Out of 12 crystals of four elements, we wanted the one whose band gap is 1.053 eV, give or take 0.070 eV. Each candidate was calculated in turn with PBE+D3(BJ), using GPAW 26.7.0. The structures were not relaxed with the same method. That step had been done with PBEsol beforehand. The table below gives the mean atomic mass of each candidate, which was known in advance.

| candidate | mean atomic mass (u) |
|---|---|
| MgZnCd2S4 (Cm) | 55.3 |
| GaCu2BS4 (I-4) | 42.0 |
| Ga2InAs2P (I-4m2) | 72.5 |
| AlIn4Sb2As3 (C2) | 95.5 |
| Al2InAsP2 (Imm2) | 50.9 |
| Al3GaBiSb3 (Pmm2) | 90.6 |
| Ga2In4Sb3As3 (Cm) | 99.1 |
| Cs2InAuBr6 (P4/mmm) | 105.7 |
| Si2GeSnO8 (P2) | 31.3 |
| Li4Zn4AsP3 (P-43m) | 38.1 |
| K2Na2I2O (I4/mmm) | 56.3 |
| AlAg12SiSb2 (Fmm2) | 99.6 |

Earlier results for crystals of four elements show that those with a higher mean atomic mass mostly have a smaller band gap. That gives a sensible way to choose which candidate to try.

The search begins with AlAg12SiSb2. Its band gap is 0.000 eV.

Too low, so the next choice is a crystal whose mean atomic mass is lower. That is Ga2InAs2P, at 72.5 u, and it comes out at 0.473 eV.

From a linear estimate based on the last two results, a mean atomic mass of about 39.3 u is needed. Among the remaining crystals Li4Zn4AsP3, at 38.1 u, is nearest to that. It gives 1.056 eV.

At 1.056 eV, the result for Li4Zn4AsP3 is within the tolerance, and the search stops after three runs.